Calculations with SevenNet-l3i5 in SevenNet, one candidate at a time, are to find which of 9 crystals of three elements has a Debye temperature of 325.3 K within 20.0 K. Each candidate's mean atomic mass, known beforehand, is given below.

```
candidate  structure  mean atomic mass (u)
Sc5InN6         Cmmm                    35
HfZnO3            Cm                    58
Sc2InN3        P-3m1                    41
BaCa4Si3      P4/mmm                    48
CdSiSb2        I-42d                    96
AlIn3O6           R3                    47
SnSiO4          Cmmm                    35
Zr2CO           R-3m                    53
NaLi2Sb      Heusler                    40
```

Earlier results for crystals of three elements show that those with a higher mean atomic mass mostly have a lower Debye temperature. The choice of candidate follows this rule.

The first candidate is Sc2InN3, with a Debye temperature of 603.0 K. Since the result lies above the target, the next candidate should have a higher mean atomic mass. The choice is HfZnO3 (58 u), giving 334.1 K. This crystal is therefore the one sought, found after two runs.